The question considered is which of 12 crystals that contain aluminium reaches an elastic constant C11 of 93.80 GPa, with a tolerance of 9.00 GPa. The elastic constant C11 is computed candidate by candidate, with PBEsol in VASP. Earlier calculations give the following values of formation energy for the candidates.

```
candidate	structure	formation energy (eV/atom)
Ta3AlC	Pm-3m	-0.14
Al3InP4	P-43m	-0.47
LiMg2AlSe4	I-42m	-1.13
Al3Rh	P-6m2	-0.39
Al4GaSb2As3	I-4m2	-0.28
RbHf2AlO6	P4/mmm	-2.99
YAlO3	R32	-3.22
ScAl2GaN4	P-42m	-1.26
Sc3AlC	Pm-3m	-0.62
Al5Sb2P3	I-4m2	-0.32
Li2TiAl	Heusler	0.09
ScAl5N6	P3m1	-1.48
```

The choice of candidate is guided by earlier results for crystals that contain aluminium: where the formation energy is higher, the elastic constant C11 is mostly lower.

Al3Rh is taken first. Its elastic constant C11 comes out as 171.19 GPa. The value is above the target. Next comes a crystal with a higher formation energy: Li2TiAl, at 0.09 eV/atom. Its result is 96.03 GPa. With this result the target of 93.80 GPa is met within the tolerance, and this crystal is therefore the answer.